## A search over crystals of 5 elements for a given band gap

We want to find, among 14 crystals of 5 elements, one with a band gap of 3.910 eV, give or take 0.100 eV. I calculate the band gap with r2SCAN in GPAW for one candidate after the other.

From earlier calculations, the mean nearest-neighbour distance of each candidate is already known. Here they are:

| candidate | mean nearest-neighbour distance (Å) |
|---|---|
| BaWMoPbO8 (I-4) | 1.9253 |
| ZrHfTiNbSi4 (Pm) | 2.5349 |
| Ba4Zr2HfTiO12 (I4mm) | 2.2207 |
| TiAl8Co4NiPt2 (Imm2) | 2.4783 |
| KCdGeO3F (P-6m2) | 1.9549 |
| CsRbPdBr5Cl (Imm2) | 2.7356 |
| KBaGeO3F (P-6m2) | 2.1034 |
| ZrHfTi2Si4Ge4 (C222) | 2.6299 |
| Cd4Hg2Te4SeS (C2) | 2.7149 |
| BaNaTiNbO6 (F-43m) | 2.1479 |
| SrZrTiPbO6 (Pmm2) | 2.0576 |
| Ge2Sn6Te2Se5S (Pm) | 2.6934 |
| TaNbW2Si6Ge2 (Pc) | 2.6411 |
| ZnAlCdAgS4 (I-4) | 2.3428 |

The choice was guided by earlier results for crystals of 5 elements, where those with a larger mean nearest-neighbour distance mostly had a smaller band gap. The first candidate was Ba4Zr2HfTiO12, with a band gap of 3.101 eV. That is too low, so the next candidate has a smaller mean nearest-neighbour distance: SrZrTiPbO6, with 2.0576 Å. It gave 2.723 eV. Here the rule of thumb failed: SrZrTiPbO6 moved the result away from the target. Other things besides the mean nearest-neighbour distance play a part, and the search went on. Since the result is below the target, I moved to a smaller mean nearest-neighbour distance and took BaWMoPbO8 (1.9253 Å), which gave 3.907 eV. That matches the target of 3.910 eV within the tolerance, so this is the crystal I was looking for. It took three runs to find it.